Among 11 gallium-doped crystals, we seek a change in volume per atom of 1.93 %, allowing a deviation of 0.08 %. Calculations with MACE-MPA-0+D3(BJ) in MACE proceed one candidate at a time. Previous calculations provide the distance to the site's neighbours of all candidates, and the following table summarizes them.

| candidate | crystal structure | defect | mean distance to neighbours (Å) |
|---|---|---|---|
| CdGeAs2 | I-42d | Ga-doped, cell of 32 atoms | 2.45 |
| AlInCdO4 | R3m | Ga-doped, cell of 28 atoms | 1.97 |
| Mg2SiSnN4 | C2 | Ga-doped, cell of 32 atoms | 1.95 |
| ZnCd2Te2S | P3m1 | Ga-doped, cell of 24 atoms | 2.68 |
| Zn6SeS5 | P3m1 | Ga-doped, cell of 36 atoms | 2.31 |
| Zn3CdHg2Te6 | P3m1 | Ga-doped, cell of 36 atoms | 2.73 |
| Mg3ZnO4 | P4/mmm | Ga-doped, cell of 32 atoms | 2.04 |
| Al2In3As4N | R3m | Ga-doped, cell of 30 atoms | 2.47 |
| C | P6_3/mmc | Ga-doped, cell of 72 atoms | 1.81 |
| Al5InP6 | Cm | Ga-doped, cell of 24 atoms | 2.37 |
| Si3Sn2C5 | R3m | Ga-doped, cell of 30 atoms | 2.08 |

The choice of the next candidate follows a trend seen in earlier results for gallium-doped crystals: a larger distance to the site's neighbours mostly comes with a smaller change in volume per atom.

We begin with Ga-doped Zn6SeS5, which gives −0.16 %. Since the result falls short of the target, the next candidate has a smaller distance to the site's neighbours. We take Ga-doped C (1.81 Å) and find 1.88 %. This is the crystal the search looks for, and the search ends after two runs.